The question is which of 15 crystals that contain selenium has an effective hole mass of 0.296 mₑ, within 0.020 mₑ. The effective hole mass is calculated with SCAN in GPAW, for one candidate at a time. Earlier calculations give the minimum direct gap for every candidate. They are listed below.

| candidate | minimum direct gap (eV) |
|---|---|
| Be4SeS3 (P-43m) | 3.13 |
| PbSe (rock salt) | 0.54 |
| K3SeF (Pm-3m) | 2.99 |
| Mg3TeSe2 (I-4m2) | 2.73 |
| MgSe (rock salt) | 3.44 |
| MgSn2SeS2 (I4/mmm) | 0.90 |
| Zn3TeSe2 (I-4m2) | 1.51 |
| CuBSe2 (I-42d) | 1.70 |
| Zn4SeS3 (P-43m) | 2.38 |
| Zn2Be2SeS3 (P3m1) | 2.79 |
| Cd3TeSe2 (I-4m2) | 0.82 |
| Zn2TeSe (P3m1) | 0.95 |
| Cd4SeS3 (P-43m) | 1.29 |
| Y2Se2S (P-6m2) | 1.95 |
| MgPb2SeS2 (I4/mmm) | 1.47 |

The choice is guided by earlier results. For crystals that contain selenium, those with a larger minimum direct gap mostly show a larger effective hole mass.

The search begins with MgSn2SeS2, which gives 0.199 mₑ.

This lies below the target. A crystal with a larger minimum direct gap is tried next: Cd4SeS3, at 1.29 eV. The result is 0.302 mₑ.

This crystal fits. Two runs were made in all.